The goal is to find the share of Li replaced by Na that gives LiCl (rock salt) a band gap of 5.26 eV, within 0.08 eV. Calculations with BLYP in VASP 6.6.1 are used for this. The crystal structures had been relaxed with PBEsol before these calculations. Results can be computed for 0, 25, 50, 75 and 100 %, but not for any other setting.

The search begins at 0 %. Here the result is 6.74 eV. A value above the target at the end of the range leaves only one direction open. The run with 25 % comes next and gives 6.14 eV. Following a straight line through the last two points, the target lies near 62 %. The next run is therefore at 50 %. It gives 5.74 eV.

I drew a straight line through the last two results. It meets the target at about 80 %. The nearest setting is 75 %, which gives 5.44 eV. The last two runs define a straight line. This line reaches the target at roughly 90 %. The run at the nearest setting, 100 %, gives 5.22 eV. This result is within the tolerance of the target. The search ends here.